## Finding the right density among crystals of space group I-4m2 that contain oxygen

Here the search runs over 12 crystals of space group I-4m2 that contain oxygen: the aim is a density of 4.64 g/cm³, within 0.10 g/cm³, and each candidate is calculated on its own with MACE-MPA-0 in MACE.

What we do know beforehand is the mean atomic mass of every candidate, as follows.

```
candidate   mean atomic mass (u)
NbCrO4                      34.8
Zr2HfSiO8                   43.1
ZrSO                        46.4
ZrHfTiSiO8                  39.5
ZrNbSi2O8                   30.7
ZrHfGe2O8                   45.2
HfSi2PbO8                   47.5
NbAlO4                      30.6
LuTaO4                      70.0
Mg2Zn3O5                    32.5
NbRuO4                      43.0
HfCdAs2O8                   47.4
```

Previous results for crystals of space group I-4m2 that contain oxygen suggest a useful rule: where the mean atomic mass is higher, the density is mostly higher too. The search makes use of this. For Zr2HfSiO8, the first crystal calculated, the density is 5.69 g/cm³. That is too high, so the next candidate should have a lower mean atomic mass: NbCrO4, with 34.8 u. It gives 4.60 g/cm³. This is the crystal being sought, so the search ends here.